Target: a density of 7.5 g/cm³, within 0.3 g/cm³, among 13 crystals of space group P4mm. Candidates are run one by one with PBEsol in the unnamed plane-wave code.

Known mean atomic masses of the candidates:

```
candidate  mean atomic mass (u)
Al3Cu                      36.1
PbTiO3                     60.6
LaPt3Si                   150.4
NaCl                       29.2
Ni3Ge                      62.2
LaWN3                      73.0
SrFe3                      63.8
AlCu3                      54.4
BiS                       120.5
VPbO3                      61.2
Sc3Al                      40.5
KNbO3                      36.0
CoBiO3                     63.2
```

Among crystals of space group P4mm, a higher mean atomic mass has mostly gone with a higher density in earlier results, and the choice follows this.

First: BiS, with a density of 9.2 g/cm³. That is too high, so a crystal with a lower mean atomic mass is next: LaWN3, at 73.0 u. It gives 9.5 g/cm³. The rule of thumb fails for LaWN3, whose result moved off target. Since mean atomic mass is not all that counts, more candidates follow. Since the value is too high, we move to PbTiO3, which has a lower mean atomic mass (60.6 u). The result is 7.9 g/cm³. On a straight line through the last two points, the target lies near a mean atomic mass of 57.5 u. AlCu3 (54.4 u) is nearest and yields 7.5 g/cm³. That matches the target of 7.5 g/cm³, so this is the crystal sought. The search ends after four runs.